**Screening point defects in crystals that contain selenium by change in volume per atom**

The question: which of 11 point defects in crystals that contain selenium has a change in volume per atom of 1.58 %, within 0.20 %? We calculate the change in volume per atom with r2SCAN+D3(BJ) in VASP 6.6.1, one candidate at a time.

Here is the distance to the site's neighbours for each candidate, taken from earlier calculations.

```
candidate   crystal structure                      defect  mean distance to neighbours (Å)
ZrSnSe4                 P-3m1  Ti-doped, cell of 24 atoms                             2.60
Pt4Te3Se5                P3m1                      20% Bi                             2.73
GaIn3TeSe3               P3m1   I-doped, cell of 32 atoms                             2.86
GaIn3Se4                 P3m1  Hg-doped, cell of 32 atoms                             2.71
HgSe                   P3_221  Bi-doped, cell of 24 atoms                             2.75
W2TeSe2S                 P3m1   P-doped, cell of 24 atoms                             2.41
Pt2SnSe6                P-3m1                    16.7% Sb                             3.02
SnSe2               CdI2 type  Al-doped, cell of 27 atoms                             2.60
Ga4TeSe2S                P3m1  Ge-doped, cell of 32 atoms                             2.48
TaNbW2Se8                Pmm2  As-doped, cell of 24 atoms                             2.55
Pt3TeSe5                 P3m1  Bi-doped, cell of 36 atoms                             2.82
```

The choice is guided by earlier results for point defects in crystals that contain selenium, in which those with a larger distance to the site's neighbours mostly have a larger change in volume per atom. Our first calculation, for P-doped W2TeSe2S, gives -1.10 %. Too low, so we move to a larger distance to the site's neighbours and try Ti-doped ZrSnSe4 (2.60 Å), which gives -1.78 %. This goes against the rule of thumb: Ti-doped ZrSnSe4 takes us further from the target. The distance to the site's neighbours is only part of the story, so we keep looking. Since the result is below the target, we pick I-doped GaIn3TeSe3, with a larger distance to the site's neighbours of 2.86 Å. Result: 1.89 %. Drawing a straight line through the two latest results, we expect the target near a distance to the site's neighbours of 2.84 Å. We take Bi-doped Pt3TeSe5 (2.82 Å) and get 2.72 %. For Bi-doped Pt3TeSe5, the value went the wrong way despite the rule of thumb. Clearly the distance to the site's neighbours does not decide everything, and the search continues. Since the result is above the target, we pick Pt4Te3Se5 with 20% Bi, with a smaller distance to the site's neighbours of 2.73 Å. Result: 1.65 %. That is within the tolerance, so the search is over.